In this exercise, the formation energy of 13 crystals of four elements is calculated candidate by candidate with MACE-MPA-0 in MACE 0.3.16, until one is found at -0.6164 eV/atom within 0.1000 eV/atom. For each candidate, the volume per atom has already been calculated. The table gives these values.

```
candidate    structure  volume per atom (Å³)
Cd3Pb3Te5S        Pmmm                  31.3
ZnCu2SiTe4        Aem2                  28.0
Ba2CaHf3O9      P4/mmm                  14.5
BaMnPbSb          Imm2                  32.3
Ba2HfTiO6        Fm-3m                  14.0
CoNi3SiGe3          Pm                  13.1
MgGaAgPt         F-43m                  16.5
Pd2Pt2Si3Ge         Pm                  15.4
LaHfCoAu          Amm2                  21.1
Zr3Al3Cu2Pd      P-62m                  17.2
B8Sb4AsP3        I-4m2                  15.2
Sn3TeSeS          P3m1                  28.4
BaCaSn2O6           Pm                  14.2
```

Since earlier results for crystals of four elements show that a larger volume per atom mostly accompanies a higher formation energy, we let the volume per atom guide the choice. The search starts at Ba2CaHf3O9, whose calculated formation energy is -3.4859 eV/atom. This is too low, so a crystal with a larger volume per atom is taken next: Cd3Pb3Te5S, with a volume per atom of 31.3 Å³. It gives -0.3209 eV/atom. From a linear estimate based on the last two results, the target should lie at a volume per atom of about 29.7 Å³. The nearest candidate left is Sn3TeSeS (28.4 Å³), which gives -0.3745 eV/atom. Joining the last two results by a straight line, we expect the target at a volume per atom of roughly 15.3 Å³. Among the candidates left, Pd2Pt2Si3Ge (15.4 Å³) is nearest, and its result is -0.5836 eV/atom. The calculation for Pd2Pt2Si3Ge gives -0.5836 eV/atom, within the tolerance of the target, and the search is complete after four runs.